Among 10 crystals that contain magnesium, one with a minimum direct gap of 2.8 eV, within 0.1 eV, is sought. Candidates are calculated one at a time with GLLB-SC in GPAW 26.7.0. Structures had been relaxed with PBE before these calculations.

Known mean atomic mass of the candidates:

| candidate | mean atomic mass (u) |
|---|---|
| Mg3Cd5Te8 (Amm2) | 103.5 |
| MgSn2O3 (P2_1/m) | 51.6 |
| MgZn2CdSe4 (Pm) | 72.9 |
| CaMg2Sb2 (P-3m1) | 66.4 |
| BaMg2As2 (P-3m1) | 67.2 |
| MgCd2TeSe2 (P3m1) | 89.1 |
| Mg3ZnO4 (P4/mmm) | 25.3 |
| MgV2O6 (C2/m) | 24.7 |
| Mg5ZnO6 (C2/m) | 23.6 |
| MgHgS2 (R3m) | 72.3 |

The choice is guided by earlier results for crystals that contain magnesium: where the mean atomic mass is higher, the minimum direct gap is mostly smaller.

The search starts with Mg3ZnO4, whose minimum direct gap comes out as 5.3 eV. To bring the value down, BaMg2As2 with a higher mean atomic mass (67.2 u) is calculated next: 2.8 eV. The value falls inside the tolerance, so the search stops with this crystal.